Among 9 crystals that contain tungsten, one is sought whose minimum direct gap equals 1.480 eV to within 0.030 eV. Candidates are calculated one by one with rVV10 in VASP 6.6.1. The crystal structures were relaxed beforehand with PBE+D3(BJ). The table gives the known mean atomic mass for every candidate.

```
candidate,structure,mean atomic mass (u)
WMo2SeS5,P3m1,68
W4Te3Se5,Cm,126
WMo3Se7S,P3m1,88
W2MoS6,Cm,73
W2MoSe2S4,Cm,83
WSeS,P-6m2,98
WMoSe2S2,Cm,84
WMoS4,P-3m1,68
WTeSe,P-6m2,130
```

Among crystals that contain tungsten, a higher mean atomic mass has mostly gone with a smaller minimum direct gap in earlier results. The choice of candidates follows this.

The calculation for W2MoS6, the first candidate, yields 1.425 eV. The result falls short of the target. The next candidate should have a lower mean atomic mass, and WMo2SeS5, at 68 u, is chosen. It yields 1.486 eV. The calculation for WMo2SeS5 gives 1.486 eV, which meets the target.